This search goes through 10 crystals that contain titanium to find one with a density of states near the Fermi level of 0.904 states/eV per atom, within 0.020 states/eV per atom. The density of states near the Fermi level is calculated for one candidate at a time, using PBEsol in the unnamed plane-wave code. From previous calculations, we already know the volume per atom of every candidate. They are listed below.

```
candidate,volume per atom (Å³)
TiNiSi4 (R-3m),14.4
TiAl4Cu (I4/mmm),18.2
Hf2TiVSi4 (Pm),15.3
Ti2W3N5 (P-6m2),9.8
Ti2SiC (Pmc2_1),11.6
Ti2CO (R-3m),9.8
Ti3MoSi4 (Pmmm),14.1
HfTi3N4 (Pm-3m),9.9
TiCu2Mo (P-6m2),13.7
TiZnPt2 (Heusler),14.7
```

Earlier results for crystals that contain titanium show that those with a larger volume per atom mostly have a higher density of states near the Fermi level. We use that to pick the next candidate.

First up is Ti2W3N5, with a density of states near the Fermi level of 0.304 states/eV per atom.

To bring the value up, we choose a crystal with a larger volume per atom, namely TiAl4Cu (18.2 Å³). The result is 0.886 states/eV per atom.

This is close enough to the target of 0.904 states/eV per atom, so the search ends with this crystal after two runs.